## A screen of crystals that contain mercury by effective hole mass

The goal was to find, among 13 crystals that contain mercury, a crystal with an effective hole mass of 0.572 mₑ, give or take 0.020 mₑ. Candidates were calculated one by one with vdW-DF-cx in SIESTA 5.4.2.

The band gap of the candidates had been calculated before, and the values appear in the table below.

```
candidate,band gap (eV)
Mg2Cd3Hg3S8 (P222),1.045
CsYHgSe3 (Cmcm),1.539
Mg2Cd3Hg3Se8 (P222),0.513
Cs2Y2Hg2SeS5 (Amm2),1.956
Cs2Y2Hg2Se3S3 (Cm),1.735
MgHgS2 (R3m),0.845
Hg2Pb3S5 (C2/m),0.454
Mg2ZnHgTe4 (Cm),1.099
Cs2Y2Hg2Se5S (Amm2),1.600
Mg2Cd3Hg3Te8 (P222),0.577
CsYHgS3 (Cmcm),2.116
Be3HgTe2S2 (R3m),0.986
ZnHgSeS (R3m),0.322
```

Previous calculations on crystals that contain mercury had shown a tendency for the effective hole mass to be larger when the band gap was larger. That tendency guided which candidate came next.

First came Mg2ZnHgTe4, and its effective hole mass turned out to be 0.404 mₑ. Too low, and the search moved to a larger band gap, choosing Cs2Y2Hg2Se3S3 (1.735 eV), which gave 0.498 mₑ. The value was too low, pointing to a larger band gap. The next candidate, Cs2Y2Hg2SeS5 with 1.956 eV, gave 0.579 mₑ. The match was close enough to 0.572 mₑ, and the search among the crystals ended with this one.